## Adjusting the biaxial strain in the (0001) plane to obtain a chosen density for Al2O3 (R-3c)

At which biaxial strain in the (0001) plane does the density of Al2O3 (R-3c) come to 4.01 g/cm³, within 0.01 g/cm³? This is determined here by calculations with rigid-ion Morse, carried out in LAMMPS. Runs can be performed at -2, -1, 0, +1 and +2 %, and at no settings in between.

A first calculation at 0 % returns 4.06 g/cm³. At this point the result is too high. It is known that stretching a crystal usually lowers its density. This points the search toward +2 %, where the value is 3.95 g/cm³.

A straight line through the last two runs reaches the target at about +0.9 %. The nearest available setting is +1 %, which gives 4.01 g/cm³. The result lies within the tolerance, and the search is complete after three runs.